Search over biaxial strain in the (001) plane for a prescribed mean nearest-neighbour distance in Sr2HfTiO6 (Amm2)

The aim is to find the biaxial strain in the (001) plane at which the mean nearest-neighbour distance of Sr2HfTiO6 (Amm2) equals 2.053 Å to within 0.001 Å. Calculations were performed with PBEsol in VASP. Calculations are available only at -2.4, -1.6, -0.8 and 0 %.

The initial calculation at 0 % yields 2.072 Å. The value obtained so far is too high, and stretching a crystal usually moves its atoms apart. The search therefore moved to -0.8 %, where the result is 2.066 Å. The last two results, connected by a straight line, meet the target at about -2.53 %. At -2.4 %, the closest available setting, the result is 2.053 Å. This meets the target within the tolerance, so the search terminates.